Target: a band gap of 5.334 eV for Ba2MgB6O12 (R-3), to within 0.020 eV, by varying the pressure. Calculations were done with PBE in VASP. The settings open to us are limited to 0, 1.5, 3 and 4.5 GPa.

Starting at 0 GPa, we obtain 5.203 eV. The opening run used the end setting and fell short. Only one side of the range is left to try, so the next run uses 1.5 GPa, giving 5.333 eV. That falls within the tolerance, which ends the search after two runs.